### A target minimum direct gap among crystals that contain indium

Which of 12 crystals that contain indium has a minimum direct gap of 2.66 eV, within 0.09 eV? The minimum direct gap is calculated with revPBE+D3(BJ) in CP2K 2026.2, one candidate at a time. The following table shows the volume per atom of each candidate. These values come from earlier calculations.

```
candidate   structure  volume per atom (Å³)
ZnIn2O4        spinel                13.114
InSe         P6_3/mmc                29.020
Ga4InAs3P2        R3m                22.618
InS              C2/m                22.500
Ga4InN5         I-4m2                12.320
GaInP2          P-4m2                22.517
Cs2LiInCl6     P4/mmm                29.405
InAlSb2         P-4m2                31.331
AlGa2InO6          R3                10.247
Rb2InAgCl6      Fm-3m                28.591
AlIn2As3         P3m1                26.067
AlInO3       P6_3/mmc                11.007
```

In earlier results for crystals that contain indium, those with a larger volume per atom mostly had a smaller minimum direct gap. This rule shapes which candidate comes next.

The first candidate is AlIn2As3. Its minimum direct gap comes out at 0.31 eV. That is too low, so the next candidate should have a smaller volume per atom. The choice is AlInO3, whose volume per atom is 11.007 Å³. It gives 2.66 eV. It lies within the tolerance, so this is the crystal that was sought. The search took two runs.